# On the biaxial strain in the (001) plane required for a prescribed in-plane stress of In4BP5 (Cm)

At which biaxial strain in the (001) plane does the in-plane stress of In4BP5 (Cm) attain -1.195 GPa, within a tolerance of 0.200 GPa? This question is addressed by PET-OMAD-S calculations in UPET. The available runs are restricted to settings of -2, -1, +1 and +2 %.

The search starts at +2 % and returns 2.366 GPa. The current value is too high. As more stretching needs more tensile stress, the appropriate next setting is +1 %, for which the calculation returned 1.221 GPa. From a linear estimate through the last two points, the target is expected near -1.1 %. We therefore run at -1 %, the closest available setting, and obtain -1.207 GPa. This falls within the tolerance, and the search is accordingly concluded.